This entry tracks the search for the pressure that brings the lattice parameter c of Fe2CoNi (P4/mmm) to 15.83 Å, within 0.01 Å, using PBEsol calculations in VASP. Runs exist for 0, 2.5, 5 and 7.5 GPa and for no other settings.

The first run, at 7.5 GPa, gives 15.65 Å. So far the result is too low. We know that pressure usually shortens the lattice parameters, so the search moves to 2.5 GPa. That run gives 15.76 Å. A linear estimate from the last two runs points to about −0.7 GPa. We use 0 GPa, the closest setting available, and get 15.83 Å. This is close enough to the target of 15.83 Å, and the search ends after three runs.